### A crystal with a set change in volume per atom among lead-doped crystals that contain arsenic

Looking among 8 lead-doped crystals that contain arsenic for a change in volume per atom of 1.16 % within 0.07 %. Change in volume per atom is calculated for one candidate at a time, with LDA in VASP. From earlier calculations, the candidates have the following distances to the site's neighbours.

```
candidate    crystal structure                      defect  mean distance to neighbours (Å)
Al4AsP3                   Amm2  Pb-doped, cell of 32 atoms                           2.6583
Al2In2Sb3As                R3m  Pb-doped, cell of 32 atoms                           2.8699
AlGa2AsP2                 P3m1  Pb-doped, cell of 24 atoms                           2.6575
Hf2Ru2AsP                  P-6  Pb-doped, cell of 36 atoms                           2.7834
GaIn2AsP2                 P3m1  Pb-doped, cell of 24 atoms                           2.7036
GaAl3As4                   R3m  Pb-doped, cell of 32 atoms                           2.6951
Ga4AsP3                  P-4m2  Pb-doped, cell of 32 atoms                           2.6335
Al3AsP2                   Imm2  Pb-doped, cell of 30 atoms                           2.6781
```

Earlier results for lead-doped crystals that contain arsenic show that those with a larger distance to the site's neighbours mostly have a smaller change in volume per atom. This guides the choice.

Pb-doped Hf2Ru2AsP first: 1.75 %.

To bring the result down, Pb-doped Al2In2Sb3As was tried, having a larger distance to the site's neighbours of 2.8699 Å. It gives 1.11 %.

This crystal lies within tolerance of the target, and the search is complete.